Target: a lattice parameter a of 5.6138 Å, within 0.0100 Å, for NiSi2 (fluorite). Setting varied: share of Ni replaced by Ru. Method: PBE in VASP 6.6.1. Only the settings 0, 25, 75 and 100 % can be computed.

Run one, at 0 %: 5.4490 Å. The opening run, at an extreme setting, gave too low a value. That leaves settings on a single side. Next is 75 %, with a result of 5.6119 Å. The result lies close enough to 5.6138 Å, within the tolerance, and the search is complete.